The target is an in-plane stress of -2.033 GPa for Fe3CoNiPt (P4mm), within 0.200 GPa. The setting to vary is the biaxial strain in the (001) plane. Each run uses SevenNet-l3i5 in SevenNet. Only the following settings can be computed: -1, -0.5, +0.5 and +1 %.

A run at +0.5 % comes first. It returns 0.693 GPa. The value so far is too high. We know that more stretching needs more tensile stress. The next setting is therefore -1 %. It gives -1.978 GPa. This is within the tolerance. The search ends.